Which thickness of a film with (001) faces gives TiSi (Pnma) the wanted density of states near the Fermi level

To find the thickness of a film with (001) faces at which the density of states near the Fermi level of TiSi (Pnma) is 1.237 states/eV per atom, within 0.020 states/eV per atom, I ran a series of calculations with BLYP in SIESTA 5.4.2. The geometries come from an earlier relaxation with PBEsol, not from these calculations. I should add that I can only run the calculations at 5, 7.4, 9.9 and 12.4 Å and at nothing in between.

The first setting was 9.9 Å, with a result of 0.852 states/eV per atom. The value was too low. A single run says nothing about the direction, so the second run went to 12.4 Å, where the result was 0.786 states/eV per atom. Moving to the other side, to 7.4 Å, was the next step, since the last one had gone the wrong way. The result there was 1.044 states/eV per atom. Since the last step helped but did not go far enough, I pushed on to 5 Å, where the result was 1.234 states/eV per atom. Since this lies within the tolerance, the search was complete after four runs.